# Adjusting the share of P replaced by Sb to reach a required volume per atom of LiZnP (half-Heusler)

A volume per atom of 15.413 Å³, within 0.300 Å³, is targeted for LiZnP (half-Heusler) by varying the share of P replaced by Sb. All runs were made in SIESTA with PBEsol. Runs can only be performed at the following settings: 0, 25, 50, 75 and 100 %.

At 75 %, a value of 19.365 Å³ is obtained. As the result is too high and the direction is not yet clear from one point, 25 % was tried as well. This gives 16.679 Å³.

The linear estimate based on the last two points is about 1 %. Since 0 % is the nearest setting that can be used, it was run next and yields 15.314 Å³. The result is close enough to the target of 15.413 Å³, and three runs were needed in total.